The aim was to identify which of 15 crystals of four elements had an effective electron mass of 0.392 mₑ within 0.050 mₑ. Candidates were calculated one after the other with LDA in GPAW 26.7.0. The crystal structures had been relaxed with PBEsol before these calculations.

Prior calculations supplied the minimum direct gap for the candidates, which is tabulated as follows.

| candidate | minimum direct gap (eV) |
|---|---|
| Mg3Cd3SeS5 (P3m1) | 1.5 |
| B4Sb2AsP (I-42m) | 0.8 |
| CsNaTa2O6 (Amm2) | 2.5 |
| KCNO (R3m) | 4.4 |
| Be3Cd3SeS5 (P3m1) | 1.5 |
| AlIn4As2P3 (Cm) | 0.5 |
| Ba2TaBiS6 (Fm-3m) | 1.0 |
| Hf2SiGeO8 (I-4) | 4.6 |
| SrZrAl2O6 (I-42m) | 2.8 |
| Ti4PdPt3Ge4 (P-43m) | 0.8 |
| LiSiBSe4 (I-4) | 2.9 |
| Ba2MgI2Cl4 (I4/mmm) | 3.4 |
| Cs2AgBiBr6 (Fm-3m) | 2.1 |
| BaSrHf2O6 (Imm2) | 3.9 |
| ZrSnPb2O6 (P4mm) | 2.4 |

The selection relied on a trend observed earlier for crystals of four elements: where the minimum direct gap was larger, the effective electron mass was mostly larger as well.

The calculation for BaSrHf2O6, the first candidate, yielded 0.569 mₑ. To lower the result, we selected Ba2MgI2Cl4, whose minimum direct gap of 3.4 eV was smaller, and obtained 0.405 mₑ. The result met the target of 0.392 mₑ within the tolerance, and this crystal was taken as the one sought.